The task: find the biaxial strain in the (010) plane that gives LaAuO2 (Pnnm) a band gap of 3.49 eV, within 0.01 eV. We calculate with HSE06 in VASP. We restrict the search to the settings we can compute, which are 0, +0.5, +1 and +1.5 %.

The first run, at 0 %, gives 3.37 eV. With the first run placed at the extreme end of the range and its result too low, the search could only move in one direction. +0.5 % was therefore tried next, giving 3.41 eV. Fit a straight line to the last two points. It predicts the target at about +1.50 %. At +1.5 %, the nearest setting, we obtain 3.49 eV. This is close enough. We end the search here.